We looked for the biaxial strain in the (010) plane at which the band gap of Ga3AlAs4 (Cm) comes to 0.574 eV, allowing a tolerance of 0.020 eV. Each run used LDA in VASP. Bear in mind that we can only look at -4.5, -3, -1.5 and 0 %, since those are the settings for which runs can be done here.

Starting from 0 %, the first result is 0.629 eV.
The first run sat at one end of the available settings and its value came out too high. That leaves only the settings on one side, so the next run uses -3 %, which gives 0.440 eV.
A straight-line estimate through the last two runs lands at about -0.9 %. Since -1.5 % is the nearest available setting, that was run next, giving 0.584 eV.
That is close enough to the target of 0.574 eV, and the search ends.